For AgPbAs (P4_2/mmc), we want the pressure at which its lattice parameter c equals 6.35 Å within 0.03 Å. Runs with AM05 in VASP settle this. Only the settings 0, 1.5, 3 and 6 GPa were available for the calculations.

At 1.5 GPa, the first calculation gives 6.77 Å.

The value so far is too high. Since pressure usually shortens the lattice parameters, the next setting should lie on the side that corrects this, so we try 6 GPa, which gives 6.37 Å. The result is within the tolerance, so the search is complete after two runs in total.